# How the pressure controls the volume per atom of GaInHgSe4 (Aem2)

We want the pressure at which GaInHgSe4 (Aem2) has a volume per atom of 25.27 Å³, give or take 0.05 Å³. To find it we run LDA calculations with SIESTA. Keep in mind, though, that runs are possible at 0, 0.5, 1 and 2 GPa and nowhere in between.

We start at 0 GPa, which gives 25.79 Å³. What we have so far is too high. Physics helps here: pressure lowers the volume per atom. Following that, the next setting is 0.5 GPa, and it gives 25.52 Å³.

A straight line through the last two runs reaches the target at about 0.96 GPa. The nearest setting we can use is 1 GPa, and it gives 25.25 Å³. That result is within the tolerance, and the search ends.